Task: among 9 crystals of three elements, locate one whose Young's modulus lies within 10.00 GPa of 40.73 GPa. Each candidate gets its own MACE-MPA-0 calculation in MACE.

The table lists the volume per atom of every candidate, taken from earlier calculations.

| candidate | structure | volume per atom (Å³) |
|---|---|---|
| Fe5Rh4Ir | P4/m | 13.72 |
| Ti4NbN5 | I4/mmm | 9.85 |
| LaMnCu | Imma | 18.92 |
| ZnSnSe2 | R-3m | 23.35 |
| Ti2AlCo | P4/mmm | 14.42 |
| Zn4TeO7 | F-43m | 13.81 |
| MnFe2Co | Pmmm | 11.62 |
| SiGe3C4 | Pm-3m | 10.42 |
| TiWSi4 | F222 | 13.68 |

Earlier results for crystals of three elements show that those with a larger volume per atom mostly have a lower Young's modulus. This guides the choice of candidates.

1. We begin the search at MnFe2Co, which yields 213.70 GPa.
2. Above target, so a larger volume per atom is next: LaMnCu (18.92 Å³) gives 45.15 GPa.

That matches 40.73 GPa, and the search ends with this crystal after two runs.